**Screening crystals of space group I4/mmm for a target density**

Which of 12 crystals of space group I4/mmm has a density of 6.169 g/cm³? A deviation of up to 0.200 g/cm³ is accepted. The density is computed with PBE in VASP, for one crystal after another. Each candidate's mean atomic mass is available before the search starts. The values are as follows.

| candidate | mean atomic mass (u) |
|---|---|
| CaN2 | 22.7 |
| Hf4P4C | 94.4 |
| ZrGa8 | 72.1 |
| BaS2 | 67.2 |
| Ba2SrCaTi4O12 | 39.3 |
| YNi2P2 | 53.6 |
| TiMn4Al8 | 37.2 |
| EuCo2As2 | 83.9 |
| LaRu2As2 | 98.2 |
| Al2Si | 27.3 |
| Cs2HgO2 | 99.7 |
| HfW2CN2 | 97.7 |

Among crystals of space group I4/mmm, a higher mean atomic mass mostly goes with a higher density. The search uses this to choose the next candidate. The search starts with Ba2SrCaTi4O12. The result is 5.199 g/cm³. This result is too low. The next candidate therefore has a higher mean atomic mass. It is YNi2P2, with a mean atomic mass of 53.6 u. Its result is 6.295 g/cm³. The target of 6.169 g/cm³ is met by this crystal. The search stops after two runs.